Which of 12 crystals that contain lanthanum has a maximum zone-centre phonon frequency without LO shift of 787 cm⁻¹, within 30 cm⁻¹? The maximum zone-centre phonon frequency without LO shift is calculated for one candidate at a time with CHGNet 0.3.0 in the chgnet package. The candidates and their known mean atomic mass are as follows:

| candidate | structure | mean atomic mass (u) |
|---|---|---|
| La2ScFeO6 | R-3 | 47.5 |
| La2CdNiO6 | R-3 | 54.5 |
| LaScAlBiO6 | R3 | 51.6 |
| La2GaFeO6 | R-3 | 49.9 |
| LaAs | rock salt | 106.9 |
| LaAu2 | P6/mmm | 177.6 |
| LaHg | CsCl type | 169.8 |
| LaMgScO4 | I4mm | 38.9 |
| La2TiNiO6 | P4/mmm | 48.0 |
| LaTi2BiO6 | R32 | 54.0 |
| La2FeBiO6 | R-3 | 63.9 |
| La2LuAlO6 | P4/mmm | 57.6 |

In crystals that contain lanthanum, mean atomic mass and maximum zone-centre phonon frequency without LO shift mostly move in opposite directions, according to earlier results. So a higher mean atomic mass points to a lower maximum zone-centre phonon frequency without LO shift. This guides the choice. The first candidate is LaScAlBiO6. Its maximum zone-centre phonon frequency without LO shift comes out at 656 cm⁻¹. That is too low. The next candidate has a lower mean atomic mass. It is LaMgScO4, at 38.9 u, and it gives 768 cm⁻¹. This crystal matches the target. The search ends after two runs.